We want to find the share of C replaced by Si at which the volume per atom of C (diamond) comes to 19.775 Å³, to within 0.700 Å³, using Tersoff calculations in LAMMPS. The calculations can be done at 0, 50, 87.5 and 100 % and at no other settings.

A first run at 0 % yields 5.667 Å³.

The first run already used the setting at the end of the range, and its value came out too low. Only settings on one side remain, so the next run used 87.5 %, which gave 16.907 Å³.

The last step went the right way but not far enough, so the next run is at 100 %, further on. It gives 20.000 Å³.

That result falls inside the tolerance, and the search ends after three runs.

If we interpolate between the runs, the setting for exactly 19.775 Å³ comes out near 99.1 %.